Screening crystals that contain titanium by band gap

There are 11 crystals that contain titanium to choose from, and the one wanted has a band gap of 4.5 eV, to within 0.1 eV. Its band gap is found by calculations with PBEsol in ABINIT 10.8.3, done for one candidate after another. Before these calculations, the crystal structures were relaxed with PBE, which is another method.

The following table gives the mean atomic mass of all candidates, which is known beforehand.

| candidate | structure | mean atomic mass (u) |
|---|---|---|
| Ba2TiSnO6 | P4/mmm | 53.72 |
| ZrHfTiNi3Sn3 | Cm | 94.42 |
| BaTiO3 | cubic perovskite | 46.64 |
| Sr2ZrTiO6 | P4/mmm | 41.03 |
| Ba3ZrTi2O9 | Cmmm | 49.53 |
| Mg2TiO4 | spinel | 22.92 |
| TiMo | Cmmm | 71.91 |
| TiSiO4 | F-43m | 23.32 |
| BaMgTi2O6 | Pmm2 | 35.34 |
| TiSiO4 | I4_1md | 23.32 |
| ZrTiPb2O6 | P4/mmm | 64.95 |

Among crystals that contain titanium, the band gap has mostly been found to decrease as the mean atomic mass becomes higher in earlier results, so this helped decide which candidate to try next.

The first calculation is for BaMgTi2O6 and gives 2.6 eV.

This is too low, so the next candidate has a lower mean atomic mass: Mg2TiO4, with 22.92 u. It gives 4.4 eV.

With this value inside the tolerance, this crystal is the one that was looked for.